**Finding a target minimum direct gap among crystals of space group R-3 that contain oxygen**

Which of 11 crystals of space group R-3 that contain oxygen has a minimum direct gap of 5.219 eV, within 0.070 eV? I calculated the minimum direct gap with HSE06@PBE in GPAW, one candidate at a time. For the structures I relied on a prior relaxation with PBEsol. The known mean atomic mass of the candidates is as follows.

\begin{tabular}{lr}
\hline
candidate & mean atomic mass (u) \\
\hline
Mg6WTeO12 & 32.46 \\
Mg6WSeO12 & 30.03 \\
InBiO3 & 74.36 \\
Al6TeO12 & 25.34 \\
In6MoO12 & 51.41 \\
Na2TaNbO6 & 41.58 \\
LaZn2SbO6 & 48.74 \\
Ba2SrTeO6 & 58.59 \\
GaBiO3 & 65.34 \\
Li8GeO6 & 14.94 \\
Mg6WSO12 & 27.69 \\
\hline
\end{tabular}

I relied on a trend seen in earlier results for crystals of space group R-3 that contain oxygen: where the mean atomic mass is higher, the minimum direct gap mostly falls.

A first run for Na2TaNbO6 gives 4.244 eV.

Since the result is too low, the next candidate has a lower mean atomic mass. I chose Al6TeO12 (25.34 u), which gives 5.258 eV.

So this is the crystal that the search was meant to find, reached after two runs.